## Finding the share of P replaced by Te that gives Al2GaAs2P (Cm) a desired lattice parameter c

Suppose we need the lattice parameter c of Al2GaAs2P (Cm) to be 5.6574 Å, within 0.0030 Å. Calculations with r2SCAN in the unnamed code tell us which share of P replaced by Te achieves this. Calculations are available only at the following settings: 0, 11.11, 16.67 and 25 %.

Starting at 0 %, the result is 5.6007 Å.

The opening run was placed at the edge of the range of settings. Its result fell short of the target, which leaves only the settings on one side to explore. Moving to 11.11 % gives 5.6193 Å.

Since the last step helped but fell short, we take a further step to 16.67 %, which gives 5.6216 Å.

Continuing in the same direction to 25 % gives 5.6574 Å, as the previous step had not gone far enough.

Since this agrees with 5.6574 Å within the tolerance, the search is complete after four runs.